The aim here is to find the strain along [010] under uniaxial stress that gives WMoO6 (Pm) a band gap of 1.543 eV within 0.030 eV. All calculations were done with rVV10 in the unnamed code. Only -2.4, -1.2, 0, +1.2 and +2.4 % can be used as settings.

The first run, at 0 %, gives 1.464 eV. The first result lies below the target. To find out which way to go, I made a second run at +2.4 % and obtained 1.214 eV. A straight line through the last two runs reaches the target at about -0.8 %. The nearest available setting is -1.2 %, which gives 1.589 eV. No available setting meets the tolerance. The target of 1.543 eV lies between the results for -1.2 % and 0 %, which are neighbouring settings, but neither is close enough. The closer of the two is -1.2 %, with 1.589 eV. A straight line between the two results reaches the target at about -0.8 %.